We want to find the biaxial strain in the (0001) plane at which In2AsP (R3m) has a maximum zone-centre phonon frequency without LO shift of 338.60 cm⁻¹, give or take 1.00 cm⁻¹. To get there we run GFN1-xTB calculations in tblite. The settings we can run are -1.5, 0, +1.5 and +3 %, and those are the only ones available to us.

First we try 0 %. The result is 326.60 cm⁻¹.

Too low so far, and one run doesn't tell us the direction. We try -1.5 % next and get 338.40 cm⁻¹.

That is within the tolerance, and the search stops after two runs.